# Matching a set band gap within crystals of space group R-3

The task is to find, among 10 crystals of space group R-3, the one with a band gap of 2.18 eV within 0.30 eV. Calculations with r2SCAN in GPAW treat the candidates one by one. For every candidate, the mean atomic mass is already known and appears in the table.

| candidate | mean atomic mass (u) |
|---|---|
| MgTiO3 | 24.0 |
| MgMn4S6 | 39.7 |
| NaSbF6 | 32.3 |
| NiSnO3 | 45.1 |
| La2MgWO6 | 58.2 |
| Pd3PtAs8 | 92.8 |
| SiSn3O8 | 42.7 |
| Mg6WTeO12 | 32.5 |
| CaMgC2O6 | 18.4 |
| MgSiO3 | 20.1 |

Among crystals of space group R-3, a higher mean atomic mass mostly goes with a smaller band gap, according to earlier results. The search uses this to choose candidates.

Pd3PtAs8 comes first and gives 0.00 eV. That is too low, so the next candidate has a lower mean atomic mass: La2MgWO6, with a mean atomic mass of 58.2 u. It gives 0.32 eV. The value is too low, so SiSn3O8, with a lower mean atomic mass of 42.7 u, comes next and gives 2.06 eV. With this match, the search concludes after three runs.